Calculations with PBEsol in the unnamed code are used to find the strain along [0001] under uniaxial stress that brings the volume per atom of MnB2 (P6/mmm) to 7.35 Å³, within 0.01 Å³. Calculations can be done at -1.2, 0, +1.2 and +2.4 % and at no other setting.

The search begins at +1.2 %, with a result of 7.46 Å³.

It is known that stretching a crystal usually gives it more volume. With the current value too high, the search continues at -1.2 %, which yields 7.35 Å³. This agrees with 7.35 Å³ to within the tolerance, and the search is complete.